The question here is at which biaxial strain in the (0001) plane the minimum direct gap of PtSnS4 (P-3m1) reaches 1.941 eV, within 0.020 eV. We answer it with HSE06 calculations in the unnamed plane-wave code. The crystal structures were relaxed beforehand with PBE+D3(BJ), and these calculations start from those structures. Keep in mind that runs are possible only at -1, 0, +1 and +2 %, and at no other setting.

First we try 0 %. The result is 2.091 eV. The result is too high, and we need a second point to know which way to move. At +1 % we get 1.947 eV. That is within the tolerance of the target, so the search ends here.